### Choosing from crystals of three elements by entropy at 298 K

Among 8 crystals of three elements, the aim is one with an entropy at 298 K of 38.2 J/(K·mol of atoms), within 0.8 J/(K·mol of atoms). Candidates are calculated one after another with PBEsol in VASP. Previous calculations provide the volume per atom for all candidates, as follows:

| candidate | structure | volume per atom (Å³) |
|---|---|---|
| Be2SeS | P-4m2 | 15.511 |
| Al2CoRu | P4/mmm | 12.300 |
| GaInAs2 | R-3m | 20.614 |
| MgZn2Te3 | P3m1 | 29.677 |
| Na4BrCl3 | Pm-3m | 22.941 |
| Al3InSb4 | P-4m2 | 30.568 |
| RbKTe | half-Heusler | 47.312 |
| SrCd3O4 | Pm-3m | 13.968 |

For crystals of three elements, earlier results show a higher entropy at 298 K mostly in those with a larger volume per atom. The search follows this.

For MgZn2Te3, the first candidate, the result is 40.6 J/(K·mol of atoms). Too high. I moved to a smaller volume per atom with Na4BrCl3 (22.941 Å³), which gives 37.9 J/(K·mol of atoms). This is the crystal in question. The search is finished after two runs.